# Screening of crystals of four elements for a target formation energy

Target: a formation energy of −1.8082 eV/atom, within 0.1000 eV/atom. Candidates: 12 crystals of four elements. Method: PBEsol in the unnamed code, one candidate per run. The following table lists the candidates with their mean atomic masses, which are known beforehand.

| candidate | structure | mean atomic mass (u) |
|---|---|---|
| CrMo3C2N2 | P-6m2 | 49 |
| TiNb2AlC2 | P6_3/mmc | 47 |
| Li12Mn4SO11 | Amm2 | 18 |
| MnFe2Ni12Pd | R-3m | 61 |
| Hg3SnTe2S2 | P4/mmm | 130 |
| CsK3Tl4O4 | P1 | 94 |
| MgSn2Pb2Se5 | Imm2 | 107 |
| InHgPSe | R3m | 106 |
| Ca6SnBiN2 | Fm-3m | 60 |
| Sr2MnSnO6 | P-3m1 | 44 |
| NaLiNb2O6 | R3 | 31 |
| SrSc2ZrO6 | P4/mmm | 36 |

The selection uses a trend from earlier results for crystals of four elements: where the mean atomic mass is higher, the formation energy is mostly higher. The first candidate is InHgPSe. Its formation energy comes out as −0.2240 eV/atom. The result exceeds the target. The next candidate has a lower mean atomic mass: CrMo3C2N2 (49 u), which gives −0.3739 eV/atom. Too high. Moving to a lower mean atomic mass, the next run is Li12Mn4SO11 (mean atomic mass 18 u), with a result of −1.7527 eV/atom. With this result the target of −1.8082 eV/atom is met. This is the crystal sought.